The volume per atom of Ge2Bi2O7 (Fd-3m) is to be brought to 12.02 Å³, within 0.01 Å³, by choosing the strain along [001] under uniaxial stress. Each run is a PBEsol calculation in VASP 6.6.1. Restrict the search to -1.2, 0, +1.2 and +2.4 %, since these are the only settings at which runs can be carried out.

At 0 % the result is 11.96 Å³. So far the result is too low, and stretching a crystal usually gives it more volume. This points to +1.2 %, where we obtain 12.02 Å³. This is within the tolerance of the target, so the search ends here.